The question: which of 9 films with (11-20) faces has a surface energy of 2.202 J/m², within 0.070 J/m²? The surface energy is calculated with PET-MAD-S 1.6+D3(BJ) in UPET, one candidate at a time.

Earlier calculations give the mean nearest-neighbour distance of each candidate. The table lists these values.

```
candidate	crystal structure	film	mean nearest-neighbour distance (Å)
Zn2TeSe(11-20)	R3m	6.3 Å	2.45
Al2SbP(11-20)	R3m	4.1 Å	2.38
K5Br2Cl3(11-20)	R-3m	4.5 Å	3.02
KBiS2(11-20)	R-3m	6.1 Å	2.85
Sr2SO(11-20)	R-3m	4.0 Å	2.45
Al4C3(11-20)	R-3m	6.7 Å	1.94
CaGa2P2(11-20)	P6_3/mmc	3.9 Å	2.38
Al3GaAsP3(11-20)	R3m	3.9 Å	2.30
ScAl2InN4(11-20)	R-3m	6.2 Å	1.94
```

The trend holds within films with (11-20) faces. Earlier results link a larger mean nearest-neighbour distance to a lower surface energy in most cases. So the mean nearest-neighbour distance guides the choice.

The search begins with K5Br2Cl3(11-20), which gives 0.333 J/m². Below the target, so we move to a smaller mean nearest-neighbour distance. Al3GaAsP3(11-20) (2.30 Å) yields 0.874 J/m². The result is too low. Al4C3(11-20) has a smaller mean nearest-neighbour distance, namely 1.94 Å. It comes out at 2.199 J/m². The target was 2.202 J/m². This crystal meets it, so the search stops here.